**The shear modulus of crystals of space group P3m1: a search for a set value**

Here we have 15 crystals of space group P3m1. We want one whose shear modulus is 17.31 GPa, give or take 3.00 GPa. The runs use PET-MAD-S 1.6 in UPET, one candidate at a time. The table shows the volume per atom for each candidate. These values come from earlier calculations.

\begin{tabular}{lr}
\hline
candidate & volume per atom (Å³) \\
\hline
Al2BAsP2 & 18.3 \\
Al2InAsP2 & 23.0 \\
Ga4SbAs2P & 23.6 \\
Cd8Te4SeS3 & 30.5 \\
CuPdSnSb & 19.7 \\
Mg2Cd2HgSe5 & 28.1 \\
Al2GaBSb4 & 26.4 \\
Si6GePb & 22.7 \\
Zr2Ti2NbWN6 & 10.7 \\
ScAlIn4As4N2 & 22.6 \\
MgZn2BeTe4 & 28.3 \\
AlGaIn2N4 & 13.2 \\
Zn3CdSe4 & 24.2 \\
W2MoN3 & 11.8 \\
ScAl2Ga3N6 & 11.5 \\
\hline
\end{tabular}

We choose the next candidate with a rule from earlier results. For crystals of space group P3m1, the shear modulus is mostly lower when the volume per atom is larger.

We start with Si6GePb. The result is 41.65 GPa. The value is above the target. Next comes Mg2Cd2HgSe5, whose volume per atom is larger at 28.1 Å³. The result is 16.35 GPa. So this is the crystal we were looking for.